## Defect formation energy across point defects in crystals that contain sulfur: locating a wanted value

We look for a crystal among 10 point defects in crystals that contain sulfur with a defect formation energy of 1.304 eV, to within 0.100 eV. Each candidate is calculated separately, using PBE+D3 in CP2K. We start from the outward shift of the neighbours of the candidates, taken from earlier calculations and collected in the table below.

\begin{tabular}{lrrr}
\hline
candidate & crystal structure & defect & mean outward shift of neighbours (Å) \\
\hline
Sn2TeS3 & P3m1 & S-on-Sn antisite (next to 6 S), cell of 24 atoms & -0.024 \\
Ag3SbS3 & R3c & Sb vacancy, cell of 27 atoms & -0.147 \\
SiSnSe2S2 & Pm & S vacancy (next to 2 Si and 1 Sn), cell of 23 atoms & -0.092 \\
Sn2TeSeS2 & P3m1 & Te vacancy, cell of 23 atoms & -0.067 \\
Cu2ZnSnS4 & I-42m & Zn vacancy, cell of 31 atoms & -0.131 \\
GeSeS & P3m1 & S vacancy (site 2 of 2), cell of 23 atoms & 0.097 \\
SnSeS & P6\_3mc & Se vacancy, +1.6\% biaxial strain in the (0001) plane, cell of 23 atoms & 0.013 \\
Al2SeS & P-6m2 & S vacancy, +1.5\% biaxial strain in the (0001) plane, cell of 31 atoms & -0.141 \\
Al4TeSe2S & P3m1 & Se vacancy (site 1 of 2), cell of 31 atoms & -0.189 \\
Zn3CdSe2S2 & P3m1 & Se vacancy (next to 3 Cd and 1 Zn), cell of 31 atoms & -0.317 \\
\hline
\end{tabular}

In earlier results for point defects in crystals that contain sulfur, the defect formation energy has mostly been lower where the outward shift of the neighbours is larger, so the outward shift of the neighbours serves as a guide for picking candidates.

The first candidate is the S vacancy in Al2SeS, and its defect formation energy comes out as 4.065 eV.

The target lies below this result, so the search continues with the S vacancy in GeSeS, which has a larger outward shift of the neighbours of 0.097 Å. It yields 0.991 eV.

Since the value is too low, we pick the Se vacancy in SnSeS, whose outward shift of the neighbours is smaller at 0.013 Å. The calculation gives 1.251 eV.

That settles it after three runs: this crystal is the one we were looking for.